## Finding the biaxial strain in the (001) plane that gives Al2In3As2P3 (Cm) a chosen strain normal to the plane

At which biaxial strain in the (001) plane does the strain normal to the plane of Al2In3As2P3 (Cm) come to 0.566 %, within 0.100 %? The following runs with PET-OMat-S in UPET settle this. The available settings are -1.5, -0.75, +0.75 and +1.5 %. Calculations at any other setting cannot be requested.

Our first setting is -1.5 %. The result is 1.273 %. The current value is too high. Since a crystal that is stretched in a plane usually gets thinner across it, the next setting has to lie on the side that corrects this, which is -0.75 %. It gives 0.630 %. The result is within the tolerance, which ends the search.